This memo tracks a search on ZrRe2 (P6_3/mmc). The share of Zr replaced by Ti is varied until the mean nearest-neighbour distance is 2.739 Å within 0.004 Å. All runs use r2SCAN in VASP. Runs are possible at 0, 25, 50, 75 and 100 % only.

First run, at 25 %: 2.727 Å. The value is below target. To find the direction, we run at 75 %. Result: 2.688 Å. The last two points, joined by a straight line, hit the target near 10 %. Next run: 0 %. Result: 2.747 Å. The search ends without a match. 0 % and 25 % are neighbours, and their results bracket 2.739 Å. Both miss the tolerance. The closest is 0 % at 2.747 Å. Linear interpolation puts the target near 10 %.